### Searching among crystals that contain gallium for a given effective hole mass

We look for an effective hole mass of 0.599 mₑ, within 0.020 mₑ, among 14 crystals that contain gallium. The candidates are calculated one after the other with GLLB-SC, run in GPAW. The atomic positions and cell shapes had already been relaxed with PBE. The present calculations start from those structures. Before we begin, it helps to see what is known. Earlier calculations give the following band gaps for the candidates.

```
candidate   structure  band gap (eV)
Al7GaN8          P3m1            5.3
ScGa2BP4           Pm            1.4
AlGaBN3          P3m1            4.9
GaAlN2          P-6m2            2.9
AlGa4P5          Imm2            2.6
Ga3InN4            Pc            1.9
Ga2Se3             Cc            2.0
Al5GaN6          P3m1            5.2
Ga2AsP            R3m            1.4
Ga2B3As2N3         Cm            1.0
AlGaAsP           R3m            1.9
GaN          P6_3/mmc            2.2
Ga6AsP5            C2            2.3
Ga8SbP7            Cm            0.7
```

Earlier results for crystals that contain gallium show that those with a larger band gap mostly have a larger effective hole mass. We use this to guide the choice.

Our first calculation is for Ga3InN4. The effective hole mass is 0.434 mₑ. The result falls short of the target. So we look for a larger band gap and take GaAlN2, with 2.9 eV. Its result is 0.604 mₑ. This is within the tolerance of the target, so this crystal is the one we were looking for.